**Screening crystals with the Heusler structure by their Fermi velocity**

In this example we ask which of 8 crystals with the Heusler structure has a Fermi velocity of 2.139 ×10⁵ m/s, within 0.200 ×10⁵ m/s. The Fermi velocity is calculated for one candidate at a time, using PBE in SIESTA 5.4.2. The geometry of each crystal was fixed in advance by a relaxation with PBEsol.

To guide the search we use the mean atomic mass, which is known for each candidate and shown in the following table.

| candidate | mean atomic mass (u) |
|---|---|
| MnAlPt2 | 118 |
| LiTiPt2 | 111 |
| Ta2CoMo | 129 |
| CrAlCo2 | 49 |
| MnNi2Si | 50 |
| InFeCo2 | 72 |
| LiPd2Bi | 107 |
| MnInNi2 | 72 |

To choose among the candidates, we can draw on earlier results for crystals with the Heusler structure. In these, crystals with a higher mean atomic mass mostly have a higher Fermi velocity.

We begin with InFeCo2. Its Fermi velocity comes out as 5.567 ×10⁵ m/s. Because this is too high, the next run is for CrAlCo2, a crystal with a lower mean atomic mass (49 u). It yields 1.312 ×10⁵ m/s. Assuming a straight line through the two most recent points, the target should correspond to a mean atomic mass of about 53 u. We therefore calculate MnNi2Si, whose mean atomic mass of 50 u is closest, and obtain 4.024 ×10⁵ m/s. At this point the search has no crystal to propose. With 2.139 ×10⁵ m/s as the goal, the results so far and the rule we followed indicate a mean atomic mass between 49 u and 50 u for the wanted crystal. None of the remaining candidates has a value in that range. For reference, the closest result was that of CrAlCo2, at 1.312 ×10⁵ m/s.